The task is to find the share of Cu replaced by Nb at which the lattice parameter c of Al2Cu (I4/mcm) reaches 4.8364 Å, within 0.0100 Å. PET-MAD-S 1.6 calculations in UPET provide the answer. The available runs cover 0, 6.25, 12.5 and 25 % and no settings in between.

A first calculation at 6.25 % returns 4.8699 Å. The value exceeds the target. A single run gives no direction, so we try 25 % next and get 5.1714 Å.

That moves away from the target, so we switch to 0 % on the other side and get 4.8398 Å. That meets the target of 4.8364 Å within the tolerance, and the search stops.